The goal was to identify which of 10 crystals with the wurtzite structure has a maximum zone-centre phonon frequency without LO shift of 227.4 cm⁻¹ to within 20.0 cm⁻¹. For this purpose, the maximum zone-centre phonon frequency without LO shift was calculated with SCAN in VASP, one candidate after another.

The table below lists the mean nearest-neighbour distance of each candidate, as known from earlier calculations.

| candidate | mean nearest-neighbour distance (Å) |
|---|---|
| HgS | 2.553 |
| AlAs | 2.453 |
| SiC | 1.881 |
| BP | 1.953 |
| GaAs | 2.450 |
| AgCl | 2.573 |
| MgO | 1.963 |
| CdTe | 2.829 |
| GeSn | 2.650 |
| CdS | 2.538 |

Among crystals with the wurtzite structure, earlier results indicate that a larger mean nearest-neighbour distance is mostly accompanied by a lower maximum zone-centre phonon frequency without LO shift. This relation was used to select the next candidate.

For the first candidate, BP, we obtain a maximum zone-centre phonon frequency without LO shift of 822.1 cm⁻¹. The value exceeds the target, and we therefore selected GeSn, whose mean nearest-neighbour distance of 2.650 Å is larger. Its calculation gives 237.0 cm⁻¹. This candidate is accordingly the crystal in question, which brought the search to an end.